**Which of the crystals of space group C2/m has the wanted bulk modulus?**

Consider 14 crystals of space group C2/m. Using PET-OMAD-S in UPET 0.3.1, we calculate the bulk modulus candidate by candidate until one reaches 58.1 GPa within 8.0 GPa.

For each candidate, the mean nearest-neighbour distance has been calculated before, and we gather these values in the table below.

| candidate | mean nearest-neighbour distance (Å) |
|---|---|
| Al2O3 | 1.7930 |
| InCuTe2 | 2.8180 |
| MgSnC2N4 | 1.5125 |
| Nb4W2C3 | 2.1469 |
| Nb4C3N2 | 2.1335 |
| CaMg2C3N6 | 1.4922 |
| NaTlSb2Te4 | 3.0922 |
| BaMg2BiAs | 2.8910 |
| InSb | 3.2456 |
| CdCuS2 | 2.3617 |
| CaLaAg4Ge4 | 2.6657 |
| Cu3Au4PdSn4 | 2.6745 |
| Ba3SrLi4P4 | 2.7893 |
| Ta3WO8 | 1.9962 |

For crystals of space group C2/m, earlier results indicate that mean nearest-neighbour distance and bulk modulus mostly run against each other. A larger mean nearest-neighbour distance tends to mean a smaller value of bulk modulus, and we let this steer the search.

1. Beginning with MgSnC2N4, we find 79.0 GPa.
2. This is too high, so we turn to a crystal with a larger mean nearest-neighbour distance: Al2O3, whose mean nearest-neighbour distance is 1.7930 Å. It gives 186.2 GPa.
3. The result for Al2O3 moved away from the target, against the rule of thumb, so the mean nearest-neighbour distance is not all that counts. We continue the search. Since the result is too high, we choose Cu3Au4PdSn4, whose mean nearest-neighbour distance of 2.6745 Å is larger. The calculation gives 107.8 GPa.
4. A linear estimate from the last two points places the target at a mean nearest-neighbour distance of roughly 3.2333 Å. We therefore take InSb (3.2456 Å), the nearest of those left, and obtain 48.6 GPa.
5. A straight line through the last two results puts the target at a mean nearest-neighbour distance of about 3.1540 Å. Of the candidates left, NaTlSb2Te4 comes nearest with 3.0922 Å, and it gives 31.8 GPa.
6. Contrary to our rule of thumb, NaTlSb2Te4 takes us further from the target. Clearly the mean nearest-neighbour distance does not decide everything, and the search goes on. We are below the target and therefore move to a smaller mean nearest-neighbour distance. For InCuTe2, at 2.8180 Å, we find 62.1 GPa.

With this result the search ends, since the crystal matches the target of 58.1 GPa.